Calculations with r2SCAN in GPAW 26.7.0 are used to determine the biaxial strain in the (001) plane at which the band gap of TaNbO5 (Cm) equals 3.27 eV, within 0.01 eV. Calculations can be carried out at the following settings only: -2.25, -1.5, -0.75 and 0 %.

The search is begun at -2.25 %, where 3.48 eV is found. The value from the first run, made at a limiting setting, is too high. The search is thus confined to one side, and -1.5 % is tried next, giving 3.42 eV. The linear estimate from the last two runs is about +0.37 %. Since 0 % is the nearest available setting, it is chosen, and it gives 3.27 eV. This value is accepted, as it lies within the tolerance of the target.